Matching a required maximum zone-centre phonon frequency without LO shift among crystals that contain hafnium

Task: find which of 13 crystals that contain hafnium has a maximum zone-centre phonon frequency without LO shift of 376 cm⁻¹, within 20 cm⁻¹. Maximum zone-centre phonon frequency without LO shift is calculated one candidate at a time with PBE in the unnamed plane-wave code.

The table lists the volume per atom of every candidate, taken from earlier calculations.

| candidate | volume per atom (Å³) |
|---|---|
| Hf3Ge3N8 (R3) | 13.677 |
| Hf2SnC (P6_3/mmc) | 17.541 |
| ZrHfN2 (Pmmn) | 11.957 |
| Hf3C3N8 (Imm2) | 10.390 |
| SrCaHf2O6 (Amm2) | 14.275 |
| HfCoNiSi2 (I-4m2) | 13.558 |
| Sr2HfPbO6 (Fm-3m) | 14.923 |
| HfMn (WC type) | 18.256 |
| BaSrHfPbO6 (Pmm2) | 15.284 |
| HfW3O8 (P2/m) | 11.753 |
| Zr2Hf3N5 (R-3m) | 11.910 |
| Zr3HfS8 (Pmm2) | 20.762 |
| HfTa2 (cubic Laves) | 20.104 |

For crystals that contain hafnium, earlier results link a larger volume per atom to a lower maximum zone-centre phonon frequency without LO shift in most cases. This trend guides which candidate comes next.

The first candidate is Sr2HfPbO6, with a maximum zone-centre phonon frequency without LO shift of 774 cm⁻¹. To bring the value down, Zr3HfS8 (volume per atom 20.762 Å³, so larger) is tried: 364 cm⁻¹. With this result inside the tolerance, this crystal is the answer. The search ends.